Finding the biaxial strain in the (001) plane that gives Ge4Pb (I-4m2) a chosen density

The goal here is to find the biaxial strain in the (001) plane at which Ge4Pb (I-4m2) has a density of 6.23 g/cm³, within 0.01 g/cm³. We answer this with PBEsol, using the unnamed plane-wave code. The set of allowed settings is limited to 0, +1.2, +2.4 and +3.6 %.

The search begins with a run at 0 %, which gives 6.31 g/cm³. We know that stretching a crystal usually lowers its density. With the current value too high, this points to +2.4 % as the next setting, which gives 6.16 g/cm³. The last two runs define a straight line, which crosses the target at about +1.3 %. At +1.2 %, the nearest available setting, the result is 6.23 g/cm³. Since this is close enough to 6.23 g/cm³, the search is complete.